**Searching among crystals that contain tin for a chosen mean nearest-neighbour distance**

Which of 11 crystals that contain tin comes to a mean nearest-neighbour distance of 2.815 Å, within 0.040 Å, is found by calculating the candidates one after another with SCAN in VASP. To guide the choice, the table below gives the mean atomic mass of each candidate, which is known in advance.

| candidate | structure | mean atomic mass (u) |
|---|---|---|
| SrSnO3 | cubic perovskite | 51 |
| Si2Sn | I4_1/amd | 58 |
| SnPb3Se4 | Cmmm | 132 |
| Nb6AlSn | Pm-3 | 88 |
| AuSn | NiAs type | 158 |
| Sn2TeS | R-3m | 99 |
| GeSn2N4 | P2_1/m | 52 |
| TiSnO4 | Cc | 38 |
| Sr2ZrSnO6 | Fm-3m | 48 |
| Si2SnC3 | I-4m2 | 35 |
| Sn4Pb2Se5S | Cm | 110 |

For crystals that contain tin, earlier results suggest a useful rule: where the mean atomic mass is higher, the mean nearest-neighbour distance is mostly larger too. This helps decide which candidate to try. First in line is Si2SnC3, with a result of 1.947 Å. This is too low, so the next candidate should have a higher mean atomic mass: Sn4Pb2Se5S, with 110 u. It gives 2.832 Å. The value now falls within the accepted range around the target, so this is the crystal the search was after.